The minimum direct gap as a search criterion across films with (100) faces

Target: a minimum direct gap of 0.677 eV, within 0.080 eV. Candidates: 8 films with (100) faces. Method: PBEsol in VASP 6.6.1, one candidate per run.

Earlier calculations provide the following values of mean nearest-neighbour distance.

```json
[
  {"candidate": "ZnCd2Hg2S5(100)", "crystal structure": "Imm2", "film": "6.1 Å", "mean nearest-neighbour distance (Å)": 2.43},
  {"candidate": "MgZn3Hg2O6(100)", "crystal structure": "C2", "film": "10.1 Å", "mean nearest-neighbour distance (Å)": 1.96},
  {"candidate": "Al6SbAs2P3(100)", "crystal structure": "C2", "film": "12.0 Å", "mean nearest-neighbour distance (Å)": 2.40},
  {"candidate": "Cs5Sr2Sb3(100)", "crystal structure": "I4/mmm", "film": "5.9 Å", "mean nearest-neighbour distance (Å)": 3.56},
  {"candidate": "Cd5Se2S3(100)", "crystal structure": "I-4m2", "film": "6.3 Å", "mean nearest-neighbour distance (Å)": 2.51},
  {"candidate": "Ga2InSb3(100)", "crystal structure": "Imm2", "film": "8.8 Å", "mean nearest-neighbour distance (Å)": 2.67},
  {"candidate": "SnSiO4(100)", "crystal structure": "I-4", "film": "5.3 Å", "mean nearest-neighbour distance (Å)": 1.71},
  {"candidate": "MgF2(100)", "crystal structure": "rutile", "film": "6.9 Å", "mean nearest-neighbour distance (Å)": 1.94}
]
```

This trend holds for films with (100) faces in earlier results: a larger mean nearest-neighbour distance mostly means a smaller minimum direct gap. It guides the next choice.

A first calculation, for Al6SbAs2P3(100), gives 0.790 eV. Too high, so a crystal with a larger mean nearest-neighbour distance is tried: ZnCd2Hg2S5(100), at 2.43 Å, which gives 1.221 eV. The result for ZnCd2Hg2S5(100) moved away from the target, against the rule of thumb. So mean nearest-neighbour distance is not all that counts. The search goes on. Since the value is too high, we try Ga2InSb3(100). Its mean nearest-neighbour distance of 2.67 Å is larger. The result is 0.668 eV. The result is close enough to 0.677 eV, so this is the crystal looked for.